This search sought the biaxial strain in the (110) plane giving PbTiO3 (P4mm) a minimum direct gap of 2.97 eV, within 0.02 eV. All runs used r2SCAN with the unnamed plane-wave code. Runs were possible only at -3.6, -2.4, -1.2 and 0 %.

Run 1 was made at 0 % and gave 3.18 eV. Since the opening run sat at the edge of the available settings and came out too high, only one direction was left to search. −1.2 % followed and returned 3.09 eV.

The last two results, joined by a straight line, pointed to about −2.8 %. The nearest setting was −2.4 %, which gave 2.97 eV. As this lay within the tolerance, the search stopped here, having used three runs.